We search 16 crystals that contain hafnium for an effective electron mass of 0.533 mₑ within 0.030 mₑ, running PBE in CP2K on one candidate after another. The structures are relaxed with PBEsol first and then used as they are. The table below lists the minimum direct gap of each candidate from earlier calculations.

| candidate | structure | minimum direct gap (eV) |
|---|---|---|
| Zr3HfO8 | Pm | 4.42 |
| KHf2BiO6 | Amm2 | 3.96 |
| ZrHfSi2Ge4O16 | C2/m | 1.68 |
| HfGe2SnO6 | P4/mmm | 1.68 |
| Ba2ZrHfO6 | P4/mmm | 3.59 |
| HfFe2MoSb2 | R3m | 0.44 |
| Sr2ZrHfO6 | Amm2 | 3.93 |
| HfTi2SiO8 | Pmm2 | 2.06 |
| SrMgZrHfO6 | Pmm2 | 3.32 |
| HfSnPb2O6 | Fm-3m | 2.56 |
| HfGeO4 | P-4m2 | 1.18 |
| LiHf2BiO6 | I-42m | 2.31 |
| HfSi2GeO8 | I-4m2 | 1.49 |
| HfSnPb3O7 | I4mm | 2.03 |
| ZrHf2SnO8 | P-4m2 | 2.62 |
| KLaHf2O6 | Amm2 | 3.88 |

For crystals that contain hafnium, earlier results link a larger minimum direct gap to a larger effective electron mass in most cases, and the search follows this trend.

Starting with Sr2ZrHfO6, we obtain 0.659 mₑ. Too high. The next choice is Ba2ZrHfO6, with a smaller minimum direct gap of 3.59 eV, and it returns 0.476 mₑ. Fitting a straight line to the last two points gives a minimum direct gap of roughly 3.70 eV. Of the remaining crystals, KLaHf2O6 comes closest at 3.88 eV. It yields 0.545 mₑ. This crystal meets the target of 0.533 mₑ, so the search ends after three runs.